Sought is the crystal among 12 films that contain scandium with an ionisation energy of 3.220 eV, within 0.100 eV. The ionisation energy is calculated one candidate at a time with PBE in VASP.

Values of band gap already calculated for the candidates are collected in the following table.

```
candidate        crystal structure    film  band gap (eV)
Sc5AlN6(100)                  C2/m   6.7 Å          0.470
Sc2Si2O7(110)                 C2/m   5.1 Å          3.602
ScAgS2(11-20)                  R3m   5.6 Å          1.602
ScAlGaN3(010)                 C2/c  13.9 Å          1.398
ScH2Cl(11-20)               P6/mmm   3.6 Å          2.466
Sc2GaN3(10-10)               P-3m1   8.2 Å          0.804
MgScGaO4(11-20)                R3m   8.3 Å          3.038
Sc2BiN3(010)                  Immm   9.6 Å          1.436
ScInO3(11-20)                  R3c  10.9 Å          1.974
ScInS3(10-10)             P6_3/mmc  14.4 Å          0.929
YScAlN3(11-20)                P3m1   9.6 Å          1.062
ScCuTe2(11-20)                P3m1   4.2 Å          1.090
```

In choosing among the candidates, use is made of the observation that, for films that contain scandium, a larger band gap mostly goes with a higher ionisation energy. The first candidate is Sc2GaN3(10-10), with an ionisation energy of 4.243 eV. Too high. A smaller band gap is chosen next, that of Sc5AlN6(100) (0.470 eV), which yields 3.261 eV. The search among the crystals ends here, since this one fulfils the condition.